Target elastic constant C12 within crystals of four elements: candidate search

From 15 crystals of four elements, a crystal with an elastic constant C12 of 58 GPa, within 5 GPa, is to be found. Candidates are calculated singly with PET-OMAD-S+D3(BJ) in UPET.

The table below lists the volume per atom of every candidate, as obtained in earlier calculations.

```
candidate           volume per atom (Å³)
Y2GaInN4 (P-42m)                  15.195
SrCaAsBr (P4/mmm)                 27.041
YAl2GaN4 (P-42m)                  12.164
Zn2SiGeAs4 (I-4)                  21.213
Y3Sc2InN6 (P-3m1)                 12.613
Sc2AlGaN4 (P3m1)                  12.241
Zn2SiGeP4 (I-4)                   18.668
W2Mo2TeS7 (P3m1)                  17.152
Cd6TeSe3S2 (P3m1)                 27.008
AlGaInN3 (P3m1)                   12.173
Zn2SiGeSb4 (I-4)                  26.581
Y2Al2Ga3N7 (R3m)                  10.233
Al2GaSbAs2 (I-4m2)                24.068
KMgScN2 (P-4m2)                   18.082
CsKPdF6 (F-43m)                   17.221
```

In choosing among the candidates, use is made of the observation that, for crystals of four elements, a larger volume per atom mostly goes with a lower elastic constant C12.

Sc2AlGaN4 is calculated first, giving 123 GPa.

Too high. A larger volume per atom is chosen next, that of Zn2SiGeAs4 (21.213 Å³), which yields 57 GPa.

This crystal is therefore the one that was sought, and the search ends.